## Finding the pressure that brings HgCdSe2 (P3m1) to a chosen density

We look for the pressure that brings the density of HgCdSe2 (P3m1) to 6.918 g/cm³, within 0.030 g/cm³, using MACE-MPA-0 calculations in MACE. We can compute the crystal only at 0, 1, 2, 3 and 4 GPa.

We start at 2 GPa and obtain 6.673 g/cm³. The current value is too low. It is known that pressure raises the density, so the search shifts to 4 GPa and finds 6.930 g/cm³. That meets the target of 6.918 g/cm³ within the tolerance, so no further runs are needed.